The aim is to find, among 12 crystals that contain chlorine, one with a band gap of 0.99 eV, within 0.10 eV. Candidates are calculated one by one with revTPSS in VASP. The crystal structures were relaxed beforehand with r2SCAN. The table lists the known mean atomic mass of each candidate.

| candidate | structure | mean atomic mass (u) |
|---|---|---|
| In4BrCl3 | Cm | 80.69 |
| Na2Hf3Cl8 | R3m | 66.54 |
| CsClO4 | F-43m | 38.73 |
| CoPtCl6 | R-3 | 58.34 |
| Cs2HfPCl | P-6m2 | 102.15 |
| In2BrCl | Amm2 | 86.25 |
| Pb4CCl4 | I4/mmm | 109.18 |
| Cd4CCl4 | I4/mmm | 67.05 |
| RbAuCl3 | C2/m | 77.76 |
| ZnSiCl6 | R-3 | 38.27 |
| CsSnI2Cl | P4/mmm | 108.17 |
| InCl | Cmcm | 75.13 |

Within crystals that contain chlorine, earlier results indicate that the band gap is mostly smaller where the mean atomic mass is higher. This guides which candidate comes next.

Candidate one is ZnSiCl6, at 2.63 eV.

Since the result lies above the target, Na2Hf3Cl8 comes next, with a higher mean atomic mass of 66.54 u. Its value is 0.38 eV.

The last two results, joined by a straight line, place the target at a mean atomic mass of about 58.88 u. CoPtCl6, at 58.34 u, is nearest and gives 1.02 eV.

That matches the target of 0.99 eV, so this is the crystal sought. The search ends after three runs.